**Crystals of four elements screened by maximum zone-centre phonon frequency without LO shift**

We have 14 crystals of four elements to choose from. We want one with a maximum zone-centre phonon frequency without LO shift of 197.84 cm⁻¹, give or take 30.00 cm⁻¹. Each candidate is calculated in turn with PBEsol in SIESTA.

The table below lists the volume per atom for every candidate, taken from earlier calculations.

```
candidate   structure  volume per atom (Å³)
ZnAlInO4          R3m                 11.89
BaNa2BrN       P4/mmm                 24.60
Li2AgSbBr6      Fm-3m                 33.01
GaInSbAs          R3m                 29.14
LiMgPtSn        F-43m                 16.65
AlIn2SbP2        Imm2                 26.88
BaYSiH          P-6m2                 24.08
Mg2GaCuSe4      I-42m                 24.37
CdSnTeSe         Pmm2                 27.82
TaCd2SbAs4       Pmm2                 27.54
BaNa2IN        P4/mmm                 25.88
GaTlCu2S4       I-42m                 20.23
Li4NiHg2Sn        R3m                 15.84
Li2TaSbO6          R3                 10.59
```

Earlier results for crystals of four elements link the two properties the opposite way: a larger volume per atom mostly comes with a lower maximum zone-centre phonon frequency without LO shift. This holds for crystals of four elements, and we use it to guide the choice.

The first candidate is Li2TaSbO6. Its maximum zone-centre phonon frequency without LO shift comes out as 824.39 cm⁻¹. That is too high. So next we pick a crystal with a larger volume per atom: GaInSbAs, at 29.14 Å³. It gives 243.48 cm⁻¹. A straight line through the last two results puts the target at a volume per atom of about 30.60 Å³. Of the crystals left, Li2AgSbBr6 comes nearest, at 33.01 Å³. It gives 192.38 cm⁻¹. This is the crystal we were looking for.